**Matching a target band gap within crystals that contain aluminium**

Using G0W0@PBE in VASP, I calculate the band gap of one candidate at a time, looking among 14 crystals that contain aluminium for a value of 3.3 eV within 0.2 eV. The geometries come from an earlier relaxation with PBE. Known values of the mean atomic mass for the candidates:

| candidate | mean atomic mass (u) |
|---|---|
| ScAlN2 (Pmn2_1) | 25.0 |
| YAl3N4 (P3m1) | 28.2 |
| Al3GaSb4 (P-43m) | 79.7 |
| Al3SbAsP (Cm) | 51.4 |
| YAlO3 (P6_3/mmc) | 32.8 |
| AlGaSbAs (P3m1) | 73.3 |
| Al3SbP2 (Imm2) | 44.1 |
| Al2InN3 (Imm2) | 35.1 |
| AlGaS3 (Cc) | 38.6 |
| AlIn2BN4 (P3m1) | 40.4 |
| Al3InSb2AsP (Pmm2) | 68.1 |
| Al2InAs2P (Imm2) | 58.3 |
| ScAlO3 (R3c) | 24.0 |
| AlBP2 (P3m1) | 24.9 |

Earlier results for crystals that contain aluminium show that those with a higher mean atomic mass mostly have a smaller band gap. I use this to guide the choice.

My first run is for Al2InAs2P. The band gap is 2.1 eV. That is too low, so I turn to a crystal with a lower mean atomic mass: Al3SbP2, at 44.1 u. It gives 1.5 eV. Al3SbP2 moved the result further from the target, so the mean atomic mass alone is not a reliable guide. Since the value falls short, I move to a lower mean atomic mass and choose ScAlN2 (25.0 u). The result is 3.7 eV. Drawing a straight line through the last two points, I expect the target at a mean atomic mass of roughly 28.5 u. I pick YAl3N4 (28.2 u) and get 3.3 eV. That puts it within the tolerance of the target, so this is the crystal sought, found after four runs.